To find which of 15 crystals that contain oxygen has a density of 4.59 g/cm³ within 0.20 g/cm³, I calculated the density for one candidate at a time with PBE in the unnamed code.

The table below gives the known mean atomic mass of each candidate.

<table>
<tr><th>candidate</th><th>mean atomic mass (u)</th></tr>
<tr><td>Cd5O2 (P-3m1)</td><td>84.86</td></tr>
<tr><td>ZnCd2O3 (P-3m1)</td><td>56.37</td></tr>
<tr><td>MnO (P6_3/mmc)</td><td>35.47</td></tr>
<tr><td>MgCd5O6 (P4/mmm)</td><td>56.86</td></tr>
<tr><td>HfTeO4 (P6/mmm)</td><td>61.68</td></tr>
<tr><td>ZrSi3O8 (C2)</td><td>25.29</td></tr>
<tr><td>La3LuO2 (P4/mmm)</td><td>103.95</td></tr>
<tr><td>VO3 (I4/mmm)</td><td>24.73</td></tr>
<tr><td>Zn4As3O (R-3m)</td><td>62.79</td></tr>
<tr><td>SnPb2O3 (P4/nmm)</td><td>96.85</td></tr>
<tr><td>Hf3SiO8 (Immm)</td><td>57.63</td></tr>
<tr><td>Na2ZrO2 (R-3m)</td><td>33.84</td></tr>
<tr><td>AlBiO4 (P6/mmm)</td><td>49.99</td></tr>
<tr><td>VO2 (P4_2/mnm)</td><td>27.65</td></tr>
<tr><td>TeO (P4/nmm)</td><td>71.80</td></tr>
</table>

What helps in picking candidates is that, for crystals that contain oxygen, earlier results mostly pair a higher mean atomic mass with a higher density.

1. The calculation for ZrSi3O8, the first candidate, gives 2.30 g/cm³.
2. That is too low, so the next candidate should have a higher mean atomic mass: Hf3SiO8, with 57.63 u. It gives 8.25 g/cm³.
3. Fitting a straight line to the last two results gives a mean atomic mass of about 37.74 u. The remaining candidate closest to that is MnO (35.47 u), and it comes out at 5.29 g/cm³.
4. Drawing a straight line through the last two points, the target sits near a mean atomic mass of 30.23 u. The closest remaining crystal is VO2, at 27.65 u, which gives 4.62 g/cm³.

So this crystal is the one, found after four runs.